At which biaxial strain in the (001) plane does the mean nearest-neighbour distance of YNiSb (half-Heusler) come to 2.70 Å, within 0.01 Å? Calculations with PBEsol in VASP 6.6.1 are used to answer this. Results can be obtained for -3.6, -2.4, -1.2 and 0 %, and for no setting in between or beyond.

The first run, at 0 %, gives 2.72 Å. The value so far is too high. Since stretching a crystal usually moves its atoms apart, the next setting is -2.4 %, which gives 2.68 Å. The linear estimate from the last two runs is about -1.2 %. The closest setting that can be run is -1.2 %, and it gives 2.70 Å. This run is within the tolerance. No further settings are tried.

The table lists the runs above in the sequence in which they were made.

| strain (%) | mean nearest-neighbour distance (Å) |
|---|---|
| 0 | 2.72 |
| -2.4 | 2.68 |
| -1.2 | 2.70 |